Which of 10 films that contain arsenic has an ionisation energy of 5.488 eV, within 0.010 eV? We calculate the ionisation energy with HSE06@PBE in GPAW 26.7.0, one candidate at a time. The structures used here come from an earlier relaxation with PBE.

Here is the band gap of each candidate, as found in earlier calculations.

\begin{tabular}{lrrr}
\hline
candidate & crystal structure & film & band gap (eV) \\
\hline
Al2Ga3As5(100) & Imm2 & 8.1 Å & 1.753 \\
GaIn2AsP2(100) & Imm2 & 4.2 Å & 2.453 \\
Al10Ga5As9P6(100) & – & 10 Å, P at the surface & 1.560 \\
In3AsP2(100) & I-4m2 & 6.4 Å & 1.180 \\
CdAs(001) & Pbca & 12.2 Å & 0.866 \\
Al4SbAs3(010) & Cm & 4.1 Å & 2.439 \\
AlGa5As6(010) & Cm & 6.1 Å & 0.937 \\
Ga3AlAs4(010) & Cm & 8.1 Å & 2.028 \\
GaAlAs2(100) & P-4m2 & 14.3 Å & 1.508 \\
Ga6As5P(010) & Cm & 6.1 Å & 0.966 \\
\hline
\end{tabular}

Earlier results for films that contain arsenic show that those with a larger band gap mostly have a higher ionisation energy. We use this to guide the choice.

First up is Ga3AlAs4(010), with an ionisation energy of 5.624 eV.

That is too high. So next we pick a crystal with a smaller band gap: Al10Ga5As9P6(100), at 1.560 eV. It gives 5.735 eV.

The result for Al10Ga5As9P6(100) moved away from the target. That goes against the rule of thumb. So the band gap is not all that counts. The search goes on. We are above the target. So we look for a smaller band gap. AlGa5As6(010), at 0.937 eV, gives 5.482 eV.

This is the crystal we were looking for.